# Search over share of S replaced by Se for a set volume per atom in Li2SO4 (P2_1/c)

Question: which share of S replaced by Se brings the volume per atom of Li2SO4 (P2_1/c) to 11.7 Å³, within 0.1 Å³? Method: r2SCAN in the unnamed plane-wave code. No setting other than 0, 25, 50, 75 and 100 % is open for a run.

First run: 12.5 Å³ at 75 %. Too high. A single run cannot show the direction, so 100 % is tried next. It gives 12.8 Å³. By a straight line through the last two results, the target lies at about 8 %. 0 % is the nearest setting that can be used. It gives 11.7 Å³. The search ends here, after three runs. The result is within the tolerance.